**Search among crystals that contain magnesium for a set minimum direct gap**

This memo tracks a search over 13 crystals that contain magnesium. Target minimum direct gap: 3.090 eV, within 0.200 eV. Runs use r2SCAN+D3(BJ) in VASP 6.6.1, one crystal at a time. Before these calculations, the structures were relaxed with PBE.

Candidates and their known mean atomic mass:

```
candidate           mean atomic mass (u)
Mg6HgTe7 (R3m)                     88.54
MgCd4Se5 (R3m)                     86.88
Mg2Cd3HgTe6 (Cm)                  112.67
Mg2Cd2HgSe5 (P3m1)                 86.89
MgSiO3 (Pnma)                      20.08
MgZn3Cd2O6 (Cm)                    45.10
MgSiO3 (P2_1/c)                    20.08
MgGeO3 (C2/c)                      28.99
Mg2Cd2HgTe5 (P3m1)                111.20
MgZn5O6 (Cm)                       37.27
MgSiO3 (C2/m)                      20.08
MgO (P6_3/mmc)                     20.15
MgZn2O3 (P6_3mc)                   33.84
```

In earlier results for crystals that contain magnesium, mean atomic mass and minimum direct gap mostly move in opposite directions. A higher mean atomic mass points to a smaller minimum direct gap. The next candidate is picked on that basis.

Start: MgSiO3 (Pnma), with a minimum direct gap of 6.393 eV.

Too high. We choose Mg2Cd2HgSe5, with a higher mean atomic mass of 86.89 u. It gives 0.598 eV.

Too low. We choose MgZn3Cd2O6, with a lower mean atomic mass of 45.10 u. It gives 0.970 eV.

Too low, so we look for a lower mean atomic mass. MgO has 20.15 u. It gives 3.922 eV.

The last two results, on a straight line, point to a mean atomic mass of about 27.18 u. MgGeO3 (28.99 u) is nearest and gives 3.295 eV.

By a straight line through the last two results, the target lies near 31.88 u in mean atomic mass. MgZn2O3 is closest at 33.84 u. It gives 1.788 eV.

The search ends here without a match. The expected mean atomic mass lies between 28.99 u and 33.84 u. This follows from the data collected and the rule used to pick candidates. The untried candidates all lie outside this range. MgGeO3 came closest, with 3.295 eV.